Picking one of the crystals that contain copper by its longitudinal speed of sound

The question here is which of 9 crystals that contain copper has a longitudinal speed of sound of 4.47 km/s, within 0.08 km/s. The longitudinal speed of sound is calculated with SevenNet-0 in SevenNet, one candidate at a time. For reference, these are the volumes per atom of the candidates, known from earlier calculations:

\begin{tabular}{lrr}
\hline
candidate & structure & volume per atom (Å³) \\
\hline
Fe2Co5Cu3 & P3m1 & 11.3 \\
Cu4SiGeTe6 & Cm & 27.1 \\
Al2CuPSe2 & I-4m2 & 21.7 \\
Cu3Ag9Sn4 & Pm & 18.2 \\
Th8Cd3Cu & P422 & 29.1 \\
CoCu2Mo & Amm2 & 12.6 \\
AlCuTe2 & Pmn2\_1 & 28.1 \\
CuPtO2 & R-3m & 11.0 \\
Al3NiCu & P3m1 & 14.4 \\
\hline
\end{tabular}

The choice was guided by earlier results for crystals that contain copper, where those with a larger volume per atom mostly had a lower longitudinal speed of sound.

Starting with Th8Cd3Cu, the result was 2.86 km/s. The result lies below the target. The next candidate was Cu3Ag9Sn4, with a smaller volume per atom of 18.2 Å³, and it gave 3.21 km/s. That is too low, so the next candidate has a smaller volume per atom: CuPtO2, with 11.0 Å³. It gave 4.51 km/s. That matches the target of 4.47 km/s within the tolerance, so this is the crystal I was looking for. It took three runs to find it.